Target: a volume per atom of 22.21 Å³ ± 0.01 Å³ for Hg2Pt (P4/mmm). The setting varied is strain along [110] under uniaxial stress, and each run is a PET-MAD-S 1.6 calculation in UPET. The available settings are limited to -3, -1.5, 0, +1.5 and +3 %.

Run 1 is at −3 % and gives 22.19 Å³.

The current value is too low, and stretching a crystal usually gives it more volume. The search therefore continued with −1.5 %, which produced 22.25 Å³.

Neither −3 % nor −1.5 % gives a result within the tolerance, although 22.21 Å³ lies between them. Of the two, −3 % is nearer, with 22.19 Å³. A linear estimate between the two results puts the target at about −2.5 %.